The task is to find the biaxial strain in the plane normal to [001] at which ZrSiO4 (I4_1/amd) has a volume per atom of 11.07 Å³, within 0.04 Å³, using PBEsol calculations in the unnamed plane-wave code. The search is confined to -3.21, 0, +0.99 and +2.5 %, as these are the only settings at which runs can be made.

Starting at 0 %, the calculation gives 10.90 Å³. It is well established that stretching a crystal usually gives it more volume. Given that the current value is too low, +2.5 % is the natural next choice, and it yields 11.29 Å³. A linear estimate puts the target at about +1.09 %. With +0.99 % as the closest available setting, the calculation returns 11.05 Å³. With that, the target of 11.07 Å³ is met within the tolerance after three runs.